A crystal with a mean nearest-neighbour distance of 1.97 Å, within a tolerance of 0.02 Å, is sought among 12 crystals that contain nitrogen. Calculations are performed one crystal at a time, with r2SCAN+D4 in VASP.

For guidance, the mean atomic mass of every candidate, known in advance, is tabulated below.

| candidate | mean atomic mass (u) |
|---|---|
| Al4AsN3 (Cm) | 28.1 |
| GaBAsN (P-6m2) | 42.4 |
| AlNO4 (I-4) | 17.5 |
| AlB3N4 (P-6m2) | 14.4 |
| AlGaPN (R3m) | 35.4 |
| InB2PN2 (P3m1) | 32.6 |
| ZnSiN2 (R3m) | 30.4 |
| AlN (wurtzite) | 20.5 |
| CsCN (Amm2) | 53.0 |
| Si3N4 (I-43d) | 20.0 |
| MgSiN2 (I-42d) | 20.1 |
| CsNO (Amm2) | 54.3 |

For crystals that contain nitrogen, earlier results indicate that the mean nearest-neighbour distance is mostly larger where the mean atomic mass is higher. The candidates are chosen on this basis.

Starting with AlGaPN, a value of 2.06 Å was obtained. To bring the value down, the search moved to a lower mean atomic mass: Al4AsN3, with 28.1 u, gave 1.96 Å. The value falls within the tolerance, so the search was stopped at this crystal.